Search among point defects in crystals that contain mercury for a target change in volume per atom

This search looks among 12 point defects in crystals that contain mercury for a change in volume per atom of 1.804 %, within 0.200 %, calculating one candidate at a time with HISS in the unnamed plane-wave code. Values of the distance to the site's neighbours from earlier calculations are collected below for all candidates.

```
candidate     crystal structure                      defect  mean distance to neighbours (Å)
MgHg3Te4                  I-42m  Cd-doped, cell of 32 atoms                            2.823
CuAgHgSiSe4                 I-4  Bi-doped, cell of 32 atoms                            2.832
HgS                 zinc blende  Pb-doped, cell of 32 atoms                            2.800
Zn3Hg2Se5                   R3m  Cd-doped, cell of 30 atoms                            2.639
Ag2HgSiSe2S2                 C2   O-doped, cell of 32 atoms                            1.575
GaHgSbTe                    R3m                      25% Se                            2.678
Cd5HgSe5S                    R3  Mg-doped, cell of 24 atoms                            2.559
CdHg2Se2S                Cmc2_1  Te-doped, cell of 36 atoms                            2.766
Cu2HgGeS4                Pmn2_1  Cd-doped, cell of 32 atoms                            2.537
MgHgS2                       Cm  Cd-doped, cell of 32 atoms                            2.527
Ag2HgGeTe3S                  Cm  Se-doped, cell of 32 atoms                            2.540
HgTe                zinc blende  Ca-doped, cell of 32 atoms                            2.985
```

Earlier results for point defects in crystals that contain mercury show that those with a larger distance to the site's neighbours mostly have a larger change in volume per atom, and this guides the choice.

First, Cd-doped Cu2HgGeS4 is calculated, giving −0.038 %.

Since the result is too low, Ca-doped HgTe is chosen for its larger distance to the site's neighbours (2.985 Å). It gives 1.692 %.

This is within the tolerance of the target, so this crystal is the one sought.